Finding the pressure that gives Cr2MoCN2 (Amm2) the wanted lattice parameter b

At which pressure does the lattice parameter b of Cr2MoCN2 (Amm2) come to 2.7306 Å, within 0.0010 Å? Calculations with PBEsol in VASP 6.6.1 answer this. Calculations can be run only at the following settings: 0, 2, 4 and 6 GPa.

The search begins at 0 GPa. The result is 2.7435 Å. With the result too high, the choice of the next setting follows from the fact that pressure usually shortens the lattice parameters. Running 4 GPa gives 2.7328 Å. The value approached the target without reaching it, so the next run moves on to 6 GPa. It gives 2.7277 Å. The target of 2.7306 Å falls between the results of neighbouring settings 4 GPa and 6 GPa. Neither of these is within the tolerance, and there is no setting in between, so the search stops here. The closer of the two is 4 GPa, with 2.7328 Å. On a straight line between the two results, 2.7306 Å would be reached at about 4.9 GPa.